**The strain along [0001] under uniaxial stress needed for a target mean nearest-neighbour distance in ErSc (WC type)**

This search looks for the strain along [0001] under uniaxial stress at which the mean nearest-neighbour distance of ErSc (WC type) hits 3.328 Å to within 0.003 Å, using PBEsol as implemented in the unnamed code. Only -1.5, -0.75, 0, +0.75 and +1.5 % are available as settings for a run.

The first run, at +0.75 %, gives 3.334 Å. The current result is too high. It helps to recall that stretching a crystal usually moves its atoms apart. Following that, we moved to 0 %, with a result of 3.319 Å. Between the neighbouring settings 0 % and +0.75 % the result passes through 3.328 Å, but neither run lands within the tolerance. The nearest is +0.75 % with 3.334 Å. A straight line between the two results puts the crossing at about +0.45 %. No setting is found.